### Screening crystals of space group Pm that contain silicon for a chosen shear modulus

Which of 14 crystals of space group Pm that contain silicon reaches a shear modulus of 99.7 GPa, within 5.0 GPa? Each candidate is calculated in turn with MACE-MPA-0 in MACE.

The formation energy of each candidate, known from earlier calculations, is listed below.

```
candidate      formation energy (eV/atom)
ZrHf2NiSi4                        -0.6142
HfSi2GeO8                         -2.6639
Mn2Cu4SiGeS8                      -0.4753
NiPdPt2Si2Ge2                     -0.5085
Zr3HfSi4                          -0.9195
TiSi2GeO8                         -2.5977
TiPtRu2Si4                        -0.6144
Zr3NiSi4                          -0.6607
Ni2PtRuSi2Ge2                     -0.4355
CoNi2PtSi4                        -0.5566
ZrSi2GeO8                         -2.5967
VCo3Ni2SiGe2                      -0.2616
ZrPd3Si2Ge2                       -0.4381
Ni4Si3Ge                          -0.4573
```

Earlier results for crystals of space group Pm that contain silicon show that those with a higher formation energy mostly have a lower shear modulus. The choice of candidate follows this rule.

The search starts with Ni4Si3Ge, which gives 70.3 GPa. This result is too low, so a crystal with a lower formation energy is taken next: Zr3HfSi4, with a formation energy of -0.9195 eV/atom. It gives 103.1 GPa. The result meets the target of 99.7 GPa within the tolerance, so this is the crystal sought.